Task: find which of 8 crystals of space group P-3m1 that contain aluminium has a c-axis Drude plasma energy of 4.73 eV, within 0.20 eV. The c-axis Drude plasma energy is calculated for one candidate at a time, with PBEsol in VASP. From earlier calculations, the volume per atom of every candidate is known. It is listed below.

```
candidate  volume per atom (Å³)
CaAl2Ge2                 21.151
Al3Cu2                   14.532
Ti2AlRu3                 13.775
Al2Ru3Si                 12.789
SrAl2Si2                 22.151
Al3Pt2                   15.870
HfAl2Ru3                 14.312
Al3Pd2                   15.780
```

Guide for the choice: among crystals of space group P-3m1 that contain aluminium, a larger volume per atom has mostly come with a lower c-axis Drude plasma energy in earlier results.

We start with CaAl2Ge2. Result: 1.54 eV. Too low, so we look for a smaller volume per atom. Al3Cu2 has 14.532 Å³. It gives 5.72 eV. A linear estimate puts the target at about 16.100 Å³ in volume per atom. The nearest candidate left is Al3Pt2, with 15.870 Å³. Result: 4.27 eV. The last two results, on a straight line, point to a volume per atom of about 15.446 Å³. Al3Pd2 (15.780 Å³) is nearest and gives 5.03 eV. Search closed. Based on the results so far and the search rule, the target crystal should have a volume per atom between 15.780 Å³ and 15.870 Å³. No untried candidate falls in that range. The closest result was that of Al3Pd2, at 5.03 eV.